### Finding the share of Si replaced by Pb at which SiGeSn2 (P3m1) reaches a target volume per atom

At which share of Si replaced by Pb does the volume per atom of SiGeSn2 (P3m1) come to 29.257 Å³, within 0.300 Å³? This question is answered here with r2SCAN calculations in VASP. Only the settings 0, 25, 50, 75 and 100 % were available for the runs.

The first run, at 50 %, gives 30.620 Å³. Since the value is too high and a single run cannot tell which direction to move in, a second run at 100 % was needed, and it gives 33.602 Å³. A linear estimate from the last two runs puts the target near 27 %, so I chose the nearest available setting, 25 %, where the result is 29.253 Å³. This value is sufficiently close to the target, and so no further runs were needed.